### Finding a given change in volume per atom among chlorine-doped crystals

Goal: a change in volume per atom of 1.77 %, within 0.20 %, among 10 chlorine-doped crystals. Method PBEsol, program unnamed, one crystal per run. Earlier calculations give the following distance to the site's neighbours for the candidates.

```
candidate   crystal structure                      defect  mean distance to neighbours (Å)
Mg2ZnCdO4              P4/mmm  Cl-doped, cell of 32 atoms                            2.441
HfWO5                      Pm  Cl-doped, cell of 28 atoms                            2.547
Ni3P                      I-4  Cl-doped, cell of 32 atoms                            2.377
Ga4SnSb2Te              I-42m  Cl-doped, cell of 32 atoms                            2.773
ZnCuO2                   P3m1  Cl-doped, cell of 36 atoms                            2.376
InN                  wurtzite  Cl-doped, cell of 36 atoms                            2.639
TiWPC                     R3m  Cl-doped, cell of 28 atoms                            2.665
PbO2                     Pa-3  Cl-doped, cell of 24 atoms                            2.607
CaF2                 fluorite  Cl-doped, cell of 48 atoms                            2.594
GeSnO4                   P2/c  Cl-doped, cell of 24 atoms                            2.372
```

Guide for the search: in earlier results for chlorine-doped crystals, change in volume per atom mostly falls as distance to the site's neighbours rises, a larger distance to the site's neighbours going with a smaller change in volume per atom.

Start with Cl-doped InN: 4.24 %.

Above target. The next candidate, Cl-doped Ga4SnSb2Te, has a larger distance to the site's neighbours of 2.773 Å and returns 0.32 %.

To bring the result up, Cl-doped TiWPC is calculated next, with a smaller distance to the site's neighbours of 2.665 Å. It gives 1.02 %.

Result of the search: none. The target was 1.77 %, and the results together with the guiding rule narrowed the distance to the site's neighbours of the wanted crystal to the range 2.639 Å to 2.665 Å. The untried candidates all lie outside it. Of the three runs made, the one for Cl-doped TiWPC came nearest, with 1.02 %.